Locating the biaxial strain in the (0001) plane at which LaCeO3 (P3m1) attains a required mean nearest-neighbour distance

The aim here is to find the biaxial strain in the (0001) plane for which LaCeO3 (P3m1) has a mean nearest-neighbour distance of 2.3826 Å, to within 0.0004 Å. Calculations were carried out with VASP at the PBEsol level. Runs are available at 0, +0.8, +1.6 and +2.4 % and at no other settings.

The initial setting of 0 % results in 2.3785 Å. Because stretching a crystal usually moves its atoms apart, a result that is too low points towards +0.8 %. The calculation at that setting gives 2.3826 Å. This meets the target within the tolerance, and the search is therefore complete.